This section determines the strain along [0001] under uniaxial stress at which Ca2TeSe (R3m) attains a uniaxial stress of -0.16 GPa, with a tolerance of 0.03 GPa. All runs use LDA in CP2K. Calculations can be run only at the settings -1.5, -0.75, +0.75 and +1.5 %.

The search starts at +1.5 %, where the value is 0.37 GPa. At this stage the value is too high. Because more stretching needs more tensile stress, the search moves to -0.75 %. The result is -0.16 GPa. This lies within the tolerance. The search ends here.